We search 12 crystals of space group P3m1 for a density of 2.96 g/cm³, within 0.20 g/cm³, calculating one candidate at a time with PET-OMat-S in UPET 0.3.1.

The mean atomic mass is known for each crystal, and we list it below:

```
candidate   mean atomic mass (u)
GaB5As3P3                   36.8
AlB2PN2                     17.9
Al4AsP3                     34.5
Si7PbC8                     31.2
TiCdSbN                     74.0
MgCd2Te3                   105.3
Fe2Co2NiPd                  65.8
Al2GaInN4                   36.8
Mg4Te2SeS                   57.9
HfNbSi2C4                   47.0
Co2NiCu2                    60.7
Y2MgAg2Sn                   89.4
```

Earlier results for crystals of space group P3m1 show that those with a higher mean atomic mass mostly have a higher density. We use that to pick which candidate to try.

We begin with MgCd2Te3 and get 4.89 g/cm³. The result is above the target, so we go for a lower mean atomic mass. With TiCdSbN, at 74.0 u, we get 5.36 g/cm³. That goes against the rule of thumb: TiCdSbN takes us away from the target. Clearly mean atomic mass isn't the whole story, so we continue. Since we're above the target, we try HfNbSi2C4, with its lower mean atomic mass of 47.0 u. It gives 6.03 g/cm³. Here HfNbSi2C4 pulls us away from the target, contrary to what mean atomic mass suggests. So mean atomic mass is not all that matters, and we continue. Since we're above the target, we try AlB2PN2, with its lower mean atomic mass of 17.9 u. It gives 3.10 g/cm³. Here we find it: this is the crystal we are after.